### Adjusting the biaxial strain in the (010) plane to obtain the required mean nearest-neighbour distance in AuSn4 (Ccce)

For AuSn4 (Ccce), the biaxial strain in the (010) plane is sought at which the mean nearest-neighbour distance equals 2.9159 Å within 0.0009 Å. The search uses PBE as implemented in GPAW 26.7.0. The set of permitted settings is limited to -0.8, 0, +0.8 and +1.6 %, and any run must use one of these.

The first run, at -0.8 %, gives 2.8982 Å. It is known that stretching a crystal usually moves its atoms apart. With the present value too low, the search therefore moves to 0 %, which returns 2.9059 Å. A straight line through the last two runs reaches the target at about +1.04 %. The nearest available setting is +0.8 %, which gives 2.9092 Å. Continuing in the same direction, since the last step did not go far enough, a run at +1.6 % gives 2.9164 Å. That lies within tolerance of the target of 2.9159 Å, and the search stops after four runs. Interpolation between the results puts the setting for exactly 2.9159 Å at approximately +1.544 %.